Ba2MgI2Cl4 (I4/mmm): pressure required for a given band gap

At which pressure does the band gap of Ba2MgI2Cl4 (I4/mmm) come to 3.51 eV, within 0.01 eV? This is determined by calculations with PBEsol in GPAW. The available settings are limited to 0, 0.5, 1, 1.5 and 2 GPa, and no runs are possible in between.

A first run at 1 GPa gives a value of 3.46 eV. Too low. With one point the trend is unknown, so 2 GPa is tried next, giving 3.37 eV. Fitting a straight line to the last two results puts the target near 0.44 GPa. A run at 0.5 GPa, the nearest available setting, yields 3.51 eV. That meets the target of 3.51 eV within the set tolerance, so no further runs are needed.